### Finding the biaxial strain in the (100) plane at which GaPb2SbO6 (P4/mmm) reaches a target density

The task is to find the biaxial strain in the (100) plane at which GaPb2SbO6 (P4/mmm) has a density of 9.55 g/cm³, to within 0.03 g/cm³. Each run uses PET-OMAD-S in UPET. Runs can only be done at -2, -1, 0, +1 and +2 %. Nothing in between is available.

At +1 %, the first calculation yields 9.17 g/cm³.

The value so far is too low. Since stretching a crystal usually lowers its density, the next run moves to −1 %, which gives 9.41 g/cm³.

The linear estimate from the last two runs puts the target near −2.2 %. We run at −2 %, the closest setting, and obtain 9.54 g/cm³.

This meets the tolerance, which ends the search after three runs.